Using VASP 6.6.1 with PBE, we search for the thickness of a film with (11-20) faces giving CoPtO2 (R-3m) a mean nearest-neighbour distance of 1.909 Å, within 0.001 Å. We can run at 4.3, 5.7, 7.1 and 8.6 Å only.

At 5.7 Å, the first result is 1.897 Å.

Too low so far. To find the right direction, a second run at 7.1 Å is made, giving 1.909 Å.

Since this falls within the tolerance, no further run is needed.